# Search among crystals of four elements for a crystal with a set elastic constant C11

Among 11 crystals of four elements, a crystal with an elastic constant C11 of 283 GPa, within 10 GPa, is sought. Candidates are calculated one after the other with SevenNet-0 in SevenNet 0.13.0. The volume per atom of each candidate, as known from earlier calculations, is listed in the following table.

| candidate | structure | volume per atom (Å³) |
|---|---|---|
| LiPd2AsO4 | P4/nmm | 12.99 |
| YScInN3 | I4mm | 13.25 |
| Gd2GaAu2As | P-6m2 | 22.08 |
| ZnCuSn2O6 | R3 | 11.79 |
| Al2GaBSb4 | P3m1 | 26.76 |
| NbMo2CN2 | P3m1 | 10.71 |
| SrZrNi2Sb2 | R3m | 23.29 |
| CoRuBi2O6 | P4/mmm | 12.25 |
| Al2GaIn2P5 | R3m | 22.95 |
| ZrNbV2N4 | P4/mmm | 10.41 |
| La2VAlO6 | P4/mmm | 11.76 |

Earlier results for crystals of four elements show that those with a larger volume per atom mostly have a lower elastic constant C11. This trend is used to guide the choice of candidates.

A first calculation was made for CoRuBi2O6, giving 205 GPa. Since the result was too low, ZrNbV2N4 was chosen next for its smaller volume per atom of 10.41 Å³. A value of 404 GPa was obtained. According to a straight line through the last two results, a volume per atom of about 11.53 Å³ is needed. The nearest remaining candidate, La2VAlO6 (11.76 Å³), gave 285 GPa. With 285 GPa, La2VAlO6 meets the target. In total, three runs were made.